### Locating a crystal of required minimum direct gap among crystals of space group R-3 that contain oxygen

The task is to find, among 11 crystals of space group R-3 that contain oxygen, one with a minimum direct gap of 5.684 eV ± 0.090 eV. The candidates are calculated one after another with HSE06 in VASP 6.6.1. The structures were not relaxed with the method used here but were obtained earlier with r2SCAN.

Known mean atomic masses of the candidates:

| candidate | mean atomic mass (u) |
|---|---|
| RbAlC2O6 | 23.25 |
| YSc2AlO6 | 30.18 |
| HfCdO3 | 67.78 |
| CsAlC2O6 | 27.99 |
| Al3GaO6 | 24.67 |
| KAlC2O6 | 18.61 |
| La2O3 | 65.16 |
| ZrMnO3 | 38.83 |
| TaNbAg2O6 | 58.56 |
| KNbO3 | 36.00 |
| Lu2YAlO6 | 56.18 |

For crystals of space group R-3 that contain oxygen, earlier results suggest that a higher mean atomic mass usually comes with a smaller minimum direct gap, so the choice follows that trend.

First, RbAlC2O6 is calculated, with a minimum direct gap of 6.949 eV. This is too high, so a crystal with a higher mean atomic mass is taken next: ZrMnO3, with 38.83 u. It gives 4.580 eV. Linear estimate from the last two results: the target should lie at a mean atomic mass near 31.57 u. The closest remaining candidate is YSc2AlO6, with 30.18 u. Its result is 6.241 eV. The last two points, taken on a straight line, give about 33.08 u as the mean atomic mass for the target. The nearest remaining crystal is KNbO3, at 36.00 u, and it yields 5.597 eV. With a result this close to 5.684 eV, this crystal is the one looked for, and the search is complete.